## Selecting a crystal by density from crystals of space group R-3m

To find which of 11 crystals of space group R-3m has a density of 3.7 g/cm³ within 0.3 g/cm³, I calculated the candidates one by one using the unnamed plane-wave code at the PBE level. The mean atomic mass of each candidate is already known and is listed below.

| candidate | mean atomic mass (u) |
|---|---|
| VMo3S8 | 50 |
| Co | 59 |
| K3NaTe2 | 66 |
| Ga2SnO4 | 46 |
| Y2As | 84 |
| HfMoC2 | 75 |
| B2O | 13 |
| Rb2H3 | 35 |
| IrRuSi3 | 76 |
| B5C2 | 11 |
| Zr2Cl | 73 |

Earlier results for crystals of space group R-3m show that those with a higher mean atomic mass mostly have a higher density, and I used this to guide the choice. A first calculation for B2O gave 3.1 g/cm³. To bring the value up, I chose Rb2H3, whose mean atomic mass is higher at 35 u. Its result was 1.8 g/cm³. With Rb2H3, the value moved away from the target instead of toward it, so the mean atomic mass cannot be the only factor. With the result too low, a higher mean atomic mass was called for, and VMo3S8 (50 u) came next, giving 3.7 g/cm³. That places the crystal within the tolerance, and the search among the candidates ended there.